For TiB2 (P6/mmm), the question is which share of Ti replaced by Ta gives a mean nearest-neighbour distance of 1.994 Å, within 0.002 Å. Calculations with PBEsol, run in Quantum ESPRESSO, are used to answer it. Calculations are available only at the following settings: 0, 33.3, 66.7 and 100 %.

The search starts at 0 %, and the value there is 1.948 Å.
Run one used an extreme setting and fell short of the target. With only one direction left to try, 33.3 % came next and gave 1.959 Å.
Since the last step helped but fell short, we move further, to 66.7 %, where the value is 1.970 Å.
The last step went the right way but not far enough, so the next run goes further, to 100 %. It gives 1.995 Å.
This is close enough to 1.994 Å to stop, after four runs in total.
Exactly 1.994 Å would lie at about 98.7 %, according to an interpolation between the runs.

All runs discussed so far are collected in the following table, in the order they were made.

| share replaced (%) | mean nearest-neighbour distance (Å) |
|---|---|
| 0 | 1.948 |
| 33.3 | 1.959 |
| 66.7 | 1.970 |
| 100 | 1.995 |